To determine at which strain along [110] under uniaxial stress the density of BeTe (zinc blende) comes to 5.369 g/cm³ (within 0.007 g/cm³), we performed a series of GFN1-xTB calculations with tblite. Runs can be carried out only at -2.4, -1.2, 0, +1.2 and +2.4 %, with no intermediate settings.

The search starts at 0 % with a result of 5.296 g/cm³. With the current value too low, the choice of the next setting follows from the fact that stretching a crystal usually lowers its density. Accordingly, -1.2 % is calculated next and yields 5.333 g/cm³. A straight line through the last two runs reaches the target at about -2.4 %. The nearest available setting is -2.4 %, which gives 5.370 g/cm³. The result lies close enough to 5.369 g/cm³ to fall within the tolerance, and no further runs are needed.

The table below lists all of the runs described above, in the order in which they were carried out.

```
strain (%)  density (g/cm³)
0                     5.296
-1.2                  5.333
-2.4                  5.370
```